The volume per atom of TaNbAl2O8 (Cm) depends on the biaxial strain in the (010) plane. We look for the setting that gives 12.074 Å³, within 0.030 Å³. Each run uses MACE-MPA-0 in MACE 0.3.16. Only a fixed set of settings is available: -2, -1, 0, +1 and +2 %.

We begin with 0 %. This gives 12.243 Å³. Physics points the way here: stretching a crystal usually gives it more volume. With the value too high, we pick −1 %. The result is 12.085 Å³. This is close enough. We end the search here.